Goal: among 12 crystals of space group Pc, one with a shear modulus of 90 GPa, within 3 GPa. I run MACE-MPA-0 in MACE 0.3.16 on the candidates one after the other. Here is the volume per atom of each candidate, as known from earlier work:

```
candidate    volume per atom (Å³)
Zn2SiGeAs4                   23.0
Cd2SiSnN4                    14.1
Mg2SiGeN4                    11.5
GaInAsN                      19.4
Zn2SiGeSb4                   28.9
HfTiS4                       18.6
HfVS4                        18.0
Zn2SiGeP4                    20.1
SnSiO4                       16.3
Cd2GeSnAsP3                  25.8
Zn2SiGeN4                    11.2
TaAsP4O10                    15.1
```

Earlier results for crystals of space group Pc show that those with a larger volume per atom mostly have a lower shear modulus. I use this to choose the next candidate. Candidate 1 is TaAsP4O10. Result: 18 GPa. The result is below the target, so I picked Mg2SiGeN4, with a smaller volume per atom of 11.5 Å³. Result: 91 GPa. Mg2SiGeN4 meets the target with 91 GPa, after two runs.